For YScTa2O8 (P2), the aim is a volume per atom of 12.55 Å³, within 0.01 Å³. The strain along [010] under uniaxial stress is varied, and each setting is calculated with MACE-MPA-0 in MACE 0.3.16. Runs can be carried out at -1.6, -0.8, 0, +0.8 and +1.6 %, and at no other setting.

The search begins at +0.8 %, which yields 12.65 Å³.
So far the value is too high. The relevant fact is that stretching a crystal usually gives it more volume. Accordingly, -0.8 % is tried next. Its result is 12.55 Å³.
This lies within the tolerance of the target, and the search ends.